The goal was to find, among 8 crystals that contain lithium, a crystal with an electronic permittivity of 6.6, give or take 0.2. Candidates were calculated one by one with r2SCAN+D3(BJ) in the unnamed plane-wave code. The table below shows the minimum direct gap for every candidate, taken from earlier calculations.

| candidate | minimum direct gap (eV) |
|---|---|
| LiHO (P4/nmm) | 5.0 |
| Li2O (antifluorite) | 6.4 |
| LiScO2 (R-3m) | 4.5 |
| LiTaO3 (cubic perovskite) | 3.7 |
| LiTaO2 (P6_3/mmc) | 2.1 |
| LiNbO3 (R-3) | 4.4 |
| LiCuS (half-Heusler) | 1.5 |
| KLiSe (P4/nmm) | 3.4 |

For crystals that contain lithium, earlier results suggested that a larger minimum direct gap usually meant a lower electronic permittivity, so the search followed that lead. The search began with LiHO, which gave 2.2. The result fell short, so a crystal with a smaller minimum direct gap came next. LiCuS, at 1.5 eV, gave 6.5. That was close enough to 6.6, so this crystal was the one the search had been looking for. It took two runs.